Using PET-OMat-S in UPET 0.3.1, we calculate the shear modulus of 16 crystals of space group I4/mcm one by one until a value of 46.4 GPa, within 3.0 GPa, is found.

As a starting point, earlier calculations supply the mean nearest-neighbour distance of each candidate, summarised below.

| candidate | mean nearest-neighbour distance (Å) |
|---|---|
| Ta2Ag | 2.68 |
| NaGaS2 | 2.51 |
| CuSi2 | 2.45 |
| Th2Ag | 3.12 |
| Mn2P | 2.31 |
| CoMo2 | 2.49 |
| CoPb2 | 2.88 |
| Ta5SiB2 | 2.38 |
| Th2Zn | 3.06 |
| Ta2Ni | 2.57 |
| Mg2Ni | 2.65 |
| TlSe | 2.93 |
| AlPd3 | 2.58 |
| In2Ni | 2.73 |
| Al3Mo5 | 2.58 |
| CuIr2 | 2.41 |

We know from earlier results that, within crystals of space group I4/mcm, a larger mean nearest-neighbour distance usually comes with a lower shear modulus, and we let this guide the choice.

Starting with Mg2Ni, we obtain a shear modulus of 28.7 GPa.

We are below the target, so a crystal with a smaller mean nearest-neighbour distance comes next. For Ta2Ni, with 2.57 Å, the value is 71.0 GPa.

Too high. Following the rule of thumb, we move to a larger mean nearest-neighbour distance and calculate AlPd3 (2.58 Å), which gives 45.0 GPa.

The result agrees with the target within the tolerance, so the search ends with this crystal.